Which of 12 crystals that contain manganese has a net spin moment per atom of 0.56 μB, within 0.05 μB? To answer this, the net spin moment per atom is computed with rVV10, using VASP, for one candidate at a time. The crystal structures were relaxed beforehand with a different method, PBEsol. The table below lists the density of states near the Fermi level of each candidate, taken from earlier calculations.

| candidate | structure | DOS within 0.2 eV of the Fermi level (states/eV per atom) |
|---|---|---|
| MnFe2Co | Cmmm | 1.4 |
| MnAl | P4/mmm | 0.6 |
| MnAlGe | P4/nmm | 0.5 |
| MnAl2Ir | P4/mmm | 0.5 |
| MnFe2Co3Ni2 | Pmmm | 1.1 |
| MnFe2Ni2Pt3 | Pmmm | 0.9 |
| MnAl2Co | P4/mmm | 0.6 |
| MnCoPd2 | C2/m | 1.0 |
| MnAl2Ni | P4/mmm | 0.5 |
| Mn2CdSi | P4/mmm | 0.5 |
| BaMnAu2 | P4/mmm | 0.6 |
| MnCoNi2 | C2/m | 1.4 |

Earlier results for crystals that contain manganese show that those with a higher density of states near the Fermi level mostly have a larger net spin moment per atom. This guides the choice of candidates.

The search begins with MnAl, and the calculation gives 1.09 μB. The value exceeds the target. The next choice is MnAlGe, which has a lower density of states near the Fermi level of 0.5 states/eV per atom, and the calculation gives 0.57 μB. This crystal meets the target of 0.56 μB within the tolerance, and the search ends after two runs.